The search seeks, among 10 films with (100) faces that contain oxygen, one with an electron affinity of 3.8 eV to within 0.2 eV, calculating each candidate in turn with PBE in SIESTA 5.4.2. Before these calculations, the structures were relaxed with PBEsol.

The band gap of each candidate, known from earlier calculations, is listed below.

```
candidate       crystal structure                   film  band gap (eV)
ZrO2(100)                P4_2/nmc                  3.6 Å            3.5
Sr2HfTiO6(100)               I4/m                  5.6 Å            3.6
Ag2GeO3(100)                 Pmmn                  6.1 Å            0.2
BaSrHf2O6(100)              I-42m                  8.7 Å            3.7
Zr3S2O4(100)                    –  8 Å, S at the surface            1.4
SiGeO4(100)               P-42_1m                  8.6 Å            2.9
AlGaO3(100)                  C2/m                 11.7 Å            3.1
ZrGeO4(100)                  Cmmm                 13.1 Å            1.0
CsCNO(100)                   Pnma                  7.8 Å            4.9
TiWO5(100)                 Pmn2_1                  9.4 Å            0.9
```

For films with (100) faces that contain oxygen, earlier results indicate that the electron affinity mostly falls as the band gap rises: a larger band gap usually means a smaller electron affinity. This informs the selection.

Starting with ZrGeO4(100), the result is 6.5 eV. Too high, so the search turns to a larger band gap, choosing SiGeO4(100) (2.9 eV), which gives 5.4 eV. The value is too high. Sr2HfTiO6(100) is calculated next, because its band gap of 3.6 eV is larger. The result is 1.4 eV. A straight line through the last two results puts the target at a band gap of about 3.2 eV. Of those left, AlGaO3(100) comes nearest (3.1 eV) and gives 3.7 eV. This crystal is therefore the one sought, and the search ends.